In this example we had 13 crystals of space group Pm and wanted to find one with a formation energy of -1.2375 eV/atom, within 0.0300 eV/atom. We calculated the formation energy with PBE+D3(BJ) in GPAW, one candidate at a time.

For each candidate, the mean nearest-neighbour distance was available from earlier calculations, and we gathered these values into the table below.

| candidate | mean nearest-neighbour distance (Å) |
|---|---|
| NbMo3Se5S3 | 2.4589 |
| NbAlBr2N2 | 2.1873 |
| TiSnTe2S2 | 2.5683 |
| WMoTeSe2S | 2.5185 |
| ReTeSe | 2.5731 |
| HfTiS6 | 2.3000 |
| W2Sn2Se7S | 2.5423 |
| TaNbPt2Se7S | 2.5022 |
| LuVAs2Cl2 | 2.4571 |
| HfW2MoSe4S4 | 2.4650 |
| NbW3SeS7 | 2.4223 |
| ZrPtSe2S2 | 2.4870 |
| HfMoS4 | 2.4442 |

We used a trend seen in earlier results for crystals of space group Pm: those with a larger mean nearest-neighbour distance mostly had a higher formation energy. This guided which candidate we picked.

The search started with NbMo3Se5S3. The calculation gave -0.8441 eV/atom. The result was above the target. We therefore picked HfTiS6, with a smaller mean nearest-neighbour distance of 2.3000 Å, and got -1.2470 eV/atom. Since this matched the target of -1.2375 eV/atom closely enough, we had found the crystal we wanted.